The question here is which biaxial strain in the (0001) plane gives TiS2 (CdI2 type) a mean nearest-neighbour distance of 2.380 Å, within 0.002 Å. I calculated it with LDA in SIESTA. Runs are possible at -3, -1.5, 0, +1.5 and +3 % and at no other settings.

I started at 0 %, which gives 2.391 Å. The result so far is too high. Since stretching a crystal usually moves its atoms apart, I moved to -1.5 %, which gives 2.381 Å. This meets the target of 2.380 Å within the tolerance, and I stopped after two runs.